Pressure and the change in volume per atom of TiTaNb2N4 (P4/mmm)

This section asks one question. What pressure gives TiTaNb2N4 (P4/mmm) a change in volume per atom of −0.5 %, within 0.1 %? Runs with optB86b-vdW in VASP 6.6.1 settle it. The available settings are 1.5, 3, 4.5 and 6 GPa. No others can be used.

We start at 6 GPa. The result is −1.8 %. The search started from an extreme setting. That run gave a value that was too low. All remaining settings therefore lie on one side. The next choice was 4.5 GPa, which gave −1.4 %. By a linear estimate from the last two runs, the target lies near 1.1 GPa. The closest setting is 1.5 GPa. Its result is −0.5 %. This matches the target within the tolerance, so the search ends after three runs.